A crystal with a refractive index of 1.926, within 0.030, was searched for among 13 crystals that contain boron. To this end, the refractive index was computed with VASP, using PBEsol, for one candidate at a time. For each candidate, the band gap obtained in earlier calculations is summarized in the table below.

| candidate | structure | band gap (eV) |
|---|---|---|
| ZrBN2Cl | I-4m2 | 2.57 |
| GaBN2 | R3m | 2.76 |
| Sr2BBrN2 | R-3m | 2.39 |
| AlGa2BN4 | P-42m | 2.90 |
| Al2GaBN4 | I-4 | 2.99 |
| BN | zinc blende | 4.28 |
| GaInB2N4 | Cm | 1.91 |
| Al2BBiO6 | C2 | 3.52 |
| ScBN2 | P3m1 | 1.91 |
| LiBO2 | P2_1/c | 5.52 |
| MgHfB2O6 | R-3 | 4.93 |
| KMgBO3 | P6_3/mmc | 4.08 |
| Al2GaBN4 | Pmm2 | 2.62 |

Earlier results for crystals that contain boron show that those with a larger band gap mostly have a lower refractive index. This trend was used to guide the choice of candidates.

A value of 1.697 was obtained for the first candidate, KMgBO3.

The value being below the target, the next candidate was Al2GaBN4 (I-4), which has a smaller band gap (2.99 eV). It gave 2.264.

Fitting a straight line to the last two results pointed to a band gap of about 3.64 eV. Next was Al2BBiO6, with 3.52 eV, the nearest available. Result: 1.940.

With this value, the crystal sought was found, and no further candidates were examined.